Search among 11 crystals that contain bromine for one with a mean nearest-neighbour distance of 3.204 Å, with a tolerance of 0.030 Å. The mean nearest-neighbour distance of each candidate is calculated in turn, with LDA in GPAW. Below, each candidate with its mean atomic mass, which is known beforehand.

<table>
<tr><th>candidate</th><th>structure</th><th>mean atomic mass (u)</th></tr>
<tr><td>CsSnI2Br</td><td>P4/mmm</td><td>117.1</td></tr>
<tr><td>Mg2PbSbBr3</td><td>P4/mmm</td><td>88.2</td></tr>
<tr><td>LiInBr4</td><td>Cmmm</td><td>73.6</td></tr>
<tr><td>SrBrF</td><td>P4/nmm</td><td>62.2</td></tr>
<tr><td>LiAlBr4</td><td>Cmmm</td><td>58.9</td></tr>
<tr><td>MoPBr</td><td>P6_3mc</td><td>68.9</td></tr>
<tr><td>LiScBr4</td><td>Cmmm</td><td>61.9</td></tr>
<tr><td>RbPbI2Br</td><td>Pmmm</td><td>125.3</td></tr>
<tr><td>Mg2AsBr</td><td>R3m</td><td>50.9</td></tr>
<tr><td>BiSeBr</td><td>Pnma</td><td>122.6</td></tr>
<tr><td>Mg2PBr</td><td>R3m</td><td>39.9</td></tr>
</table>

Among crystals that contain bromine, a higher mean atomic mass has mostly gone with a larger mean nearest-neighbour distance in earlier results, so the choice is made with that in mind. LiAlBr4 is calculated first and gives 2.480 Å. With the value too low, RbPbI2Br comes next for its higher mean atomic mass of 125.3 u, and it gives 3.204 Å. That matches the target within tolerance, and the search ends with this crystal.